**Working out the biaxial strain in the (0001) plane needed for a given density in SiC (R3m)**

The question was at which biaxial strain in the (0001) plane the density of SiC (R3m) would reach 2.978 g/cm³, within 0.010 g/cm³, and we answered it with PBE calculations in VASP. Only the settings 0, +1.2, +2.4 and +3.6 % are admissible for the calculations.

At 0 %, the starting point, the calculation gave 3.172 g/cm³.
At this point the value was too high. We knew that stretching a crystal usually lowers its density, so we moved to +2.4 %, which gave 3.038 g/cm³.
Going by a straight line through the two latest results, the target sat at roughly +3.5 %. The closest setting on offer was +3.6 %, which came out at 2.974 g/cm³.
That fell inside the tolerance, and we were done after three runs.